**Screening crystals that contain cadmium for a specified minimum direct gap**

This experiment searches 11 crystals that contain cadmium for a minimum direct gap of 0.947 eV, with a tolerance of 0.090 eV. The minimum direct gap of each candidate is obtained separately with revTPSS in VASP. The mean atomic mass of each candidate is already known and is listed below.

| candidate | mean atomic mass (u) |
|---|---|
| CdPb4Te4Se (R3m) | 153.06 |
| Cd3TeSeS (Imm2) | 95.98 |
| Tl2CdSe2O6 (R-3m) | 70.46 |
| Sc2CdS4 (spinel) | 47.22 |
| CdTe (zinc blende) | 120.00 |
| ZnCdTe2 (R3m) | 108.25 |
| CdCN2 (R-3m) | 38.11 |
| CdPbTeSe (P3m1) | 131.55 |
| CdS (zinc blende) | 72.23 |
| K2CdSe2O6 (R-3m) | 40.41 |
| CdS (wurtzite) | 72.23 |

The choice is guided by earlier results for crystals that contain cadmium: in most of them, a higher mean atomic mass is accompanied by a smaller minimum direct gap.

The search starts with Sc2CdS4, which gives 1.061 eV. The result exceeds the target. The next candidate therefore has a higher mean atomic mass: Tl2CdSe2O6 (70.46 u), which gives 3.108 eV. Against the rule of thumb, Tl2CdSe2O6 lies further from the target than before. The mean atomic mass evidently does not decide the matter alone, and the search goes on. Since the value lies above the target, CdPb4Te4Se is chosen for its higher mean atomic mass of 153.06 u. Its result is 0.780 eV. This is too low, so a crystal with a lower mean atomic mass is taken next: CdTe, with 120.00 u. It gives 0.888 eV. The result matches the target of 0.947 eV, so this crystal is the one looked for, found after four runs.